A crystal with an ionisation energy of 5.917 eV (tolerance 0.050 eV) is sought among 10 films that contain selenium. Each candidate is calculated in turn, using r2SCAN in VASP. From earlier calculations, the band gap is available for every candidate. These values are tabulated below.

| candidate | crystal structure | film | band gap (eV) |
|---|---|---|---|
| PtSnSe(001) | P2_13 | 12.7 Å | 0.6 |
| MgZn4SeS4(11-20) | R3m | 5.8 Å | 3.0 |
| SnSeS(110) | Imma | 10.6 Å | 0.9 |
| LuAgSe2(001) | P2_12_12_1 | 13.4 Å | 1.7 |
| Ca3SeS2(11-20) | P-6m2 | 8.0 Å | 2.7 |
| ZnSe(10-10) | wurtzite | 13.8 Å | 2.2 |
| Zn4TeSe2S(100) | I-42m | 14.2 Å | 1.0 |
| GaInAg2Se4(100) | I-4 | 9.0 Å | 0.9 |
| Mg3Se2S(11-20) | P3m1 | 6.2 Å | 3.3 |
| CdSeO4(100) | Pmn2_1 | 6.6 Å | 3.0 |

For films that contain selenium, a larger band gap has mostly been found together with a higher ionisation energy in earlier results. The next candidate was selected on this basis. Starting with Zn4TeSe2S(100), an ionisation energy of 4.796 eV is obtained. This is too low, so a crystal with a larger band gap is taken next: ZnSe(10-10), with 2.2 eV. It gives 5.934 eV. This result meets the target of 5.917 eV, so the crystal sought has been found, after two runs.